# Screening crystals that contain tungsten for a required mean nearest-neighbour distance

Target: a mean nearest-neighbour distance of 2.7122 Å, within 0.0300 Å. Candidates: 9 crystals that contain tungsten. Method: PBEsol in the unnamed plane-wave code, one crystal per run.

The table below gives the known mean atomic mass of each candidate.

\begin{tabular}{lrr}
\hline
candidate & structure & mean atomic mass (u) \\
\hline
TiAl2W5 & P-4m2 & 127.6 \\
WSi3O8 & Immm & 33.0 \\
TaWAs2 & Pmm2 & 128.7 \\
Ir2W & Cmcm & 189.4 \\
CaWO4 & I4\_1/a & 48.0 \\
ZrWO4 & Pc & 56.5 \\
Li2WSnO6 & P4/m & 41.2 \\
WS3 & P4/nmm & 70.0 \\
W2MoSi4Ge2 & Fmm2 & 80.1 \\
\hline
\end{tabular}

For crystals that contain tungsten, previous results indicate that the mean nearest-neighbour distance mostly rises with the mean atomic mass: a higher mean atomic mass tends to mean a larger mean nearest-neighbour distance. The choice of candidate follows this trend.

The first candidate is WS3, and its mean nearest-neighbour distance comes out at 2.2101 Å. To bring the value up toward the target, we try a higher mean atomic mass. TaWAs2, at 128.7 u, gives 2.5647 Å. That is below the target, so the next candidate should have a higher mean atomic mass: Ir2W, whose mean atomic mass is 189.4 u. It gives 2.6920 Å. The calculation for Ir2W gives 2.6920 Å, which meets the target. We stop here after three runs.